To find the pressure that brings the mean nearest-neighbour distance of Sc6InN7 (R-3m) to 2.245 Å (within 0.001 Å), I ran a series of optB88-vdW calculations with CP2K. The settings available are 0, 2, 4 and 6 GPa. No other values can be run.

At 0 GPa the result is 2.260 Å. At this point the result is too high. The physics helps here: pressure usually brings the atoms closer together. So 4 GPa is the sensible next step, and it returns 2.245 Å. That meets the target within the tolerance, and the search ends here.